### Finding a crystal with a chosen effective hole mass among crystals of space group P3m1

We have 8 crystals of space group P3m1. We want one with an effective hole mass of 0.262 mₑ, give or take 0.030 mₑ. Each candidate is calculated in turn, using LDA in GPAW with local orbitals. Before these calculations, each structure was relaxed with PBE+D3(BJ). The table below lists the band gap for each candidate. These values come from earlier calculations.

| candidate | band gap (eV) |
|---|---|
| WMoTeS3 | 0.420 |
| Al3Ga5Se8 | 0.909 |
| Al4Se3S | 1.075 |
| ZrHfSn2S8 | 0.750 |
| Al3Ga5S8 | 1.090 |
| W4Te3Se5 | 0.551 |
| Sn3SeS5 | 0.679 |
| AuBiO2 | 0.655 |

Here a rule from crystals of space group P3m1 helps. As the band gap goes up, the effective hole mass mostly goes down in these crystals. We choose accordingly.

We begin with Sn3SeS5. Its calculated effective hole mass is 0.578 mₑ. Since the value exceeds the target, the next candidate should have a larger band gap. This is Al3Ga5Se8, at 0.909 eV, which yields 0.265 mₑ. That is our crystal. In total we made two runs.